To find a crystal with a minimum optical phonon frequency of 58.62 cm⁻¹ (within 3.00 cm⁻¹) among 12 crystals of space group P4/mmm that contain palladium, I ran MACE-MPA-0 calculations in MACE, one candidate after another. The table below gives the bulk modulus for each candidate, taken from earlier calculations.

| candidate | bulk modulus (GPa) |
|---|---|
| Co2PdRuSi8 | 166 |
| Fe4Co3Pd | 187 |
| Co7Pd6Pt | 185 |
| Ni2PdPt | 200 |
| V3Cd8Pd | 70 |
| MnFeNi5Pd | 181 |
| Fe3Pd4Pt | 181 |
| FeNi5PdRe | 204 |
| Mg2ZnPd | 66 |
| Fe2PdRh | 162 |
| Ti4CuPd | 89 |
| Fe2PdIr | 167 |

Within crystals of space group P4/mmm that contain palladium, earlier results point to a higher minimum optical phonon frequency for those with a higher bulk modulus in most cases, so I used that as a guide.

For Fe2PdIr, the first candidate, the minimum optical phonon frequency came out as 83.22 cm⁻¹. Since the result is above the target, I picked Ti4CuPd, whose bulk modulus is lower, at 89 GPa. It came out at 57.94 cm⁻¹. So this is the crystal in question, and the search ended after two runs.